### Choosing among films with (010) faces by electron affinity

Which of 9 films with (010) faces has an electron affinity of 3.839 eV, to within 0.100 eV? The electron affinity is calculated for one candidate at a time, with PBE in CP2K. Structural relaxation was done beforehand, with PBEsol.

Earlier calculations give the band gap of each candidate, as listed in the table below.

| candidate | crystal structure | film | band gap (eV) |
|---|---|---|---|
| RbK5Cl6(010) | C2/m | 20.0 Å | 4.401 |
| SiGe3Sn2(010) | Cm | 8.4 Å, H-capped | 1.035 |
| ScIn2Cu3O6(010) | C2/m | 9.8 Å | 0.619 |
| Si3GeH(010) | – | 13 Å, H-capped, H at the surface | 0.766 |
| MgZnO2(010) | Cm | 4.9 Å | 2.187 |
| ZrO2(010) | P2_1/c | 5.2 Å | 2.294 |
| Al2In3SbP4(010) | Cm | 8.2 Å | 1.293 |
| ZrTiS4(010) | P2_1/m | 7.3 Å | 0.958 |
| AlGa2N3(010) | Imm2 | 4.7 Å | 1.302 |

Previous work on films with (010) faces shows that a larger band gap mostly comes with a smaller electron affinity, which gives us a sensible order in which to try the candidates.

The first candidate is ZrTiS4(010), whose electron affinity comes out at 5.112 eV. Since the value is too high, we try ZrO2(010), whose band gap is larger at 2.294 eV. The result is 1.541 eV. The last two results, joined by a straight line, point to a band gap near 1.434 eV. We therefore try AlGa2N3(010) (1.302 eV), the nearest remaining candidate, and obtain 4.012 eV. The value lies above the target, and the next choice is therefore MgZnO2(010), with a larger band gap of 2.187 eV. Its result is 3.424 eV. Over four runs, no crystal matched. Taking the results and the search rule together, the band gap of the crystal sought ought to lie between 1.302 eV and 2.187 eV. No candidate left untried has a value in that range, so the search ends here. The best result was 4.012 eV, for AlGa2N3(010).